Calculations with PBEsol in the unnamed plane-wave code were used to establish at which biaxial strain in the (001) plane the volume per atom of MnFe2Ni5Pd4 (Pmm2) comes to 12.287 Å³, with a tolerance of 0.020 Å³. Runs can be carried out at -2, -1, 0, +1 and +2 % and at no other settings.

The first setting tested was +2 %, giving 12.485 Å³. Because stretching a crystal usually gives it more volume, a result that is too high indicates on which side the next setting lies. +1 % was therefore run, giving 12.387 Å³. A linear estimate from the last two results places the target near 0.0 %. The closest available setting is 0 %, which gave 12.282 Å³. This is within the tolerance of the target, and the search was ended after three runs.